Target: a c-axis Drude plasma energy of 3.618 eV for NbN (NiAs type), within 0.030 eV. To get there, the biaxial strain in the (0001) plane is changed and each run is calculated in VASP with PBEsol. The available settings are -2, -1, 0, +1 and +2 %, and no others can be run.

The first setting tried is 0 %, which gives 3.921 eV.

Since the value is too high and the trend is unknown, a test run follows at -1 %: 3.788 eV.

A straight line through the last two runs reaches the target at about -2.3 %. The nearest available setting is -2 %, which gives 3.632 eV.

Close enough to 3.618 eV. Stopped after three runs.

For reference, here is the full list of runs so far, oldest first.

```
strain (%)  c-axis Drude plasma energy (eV)
0                                     3.921
-1                                    3.788
-2                                    3.632
```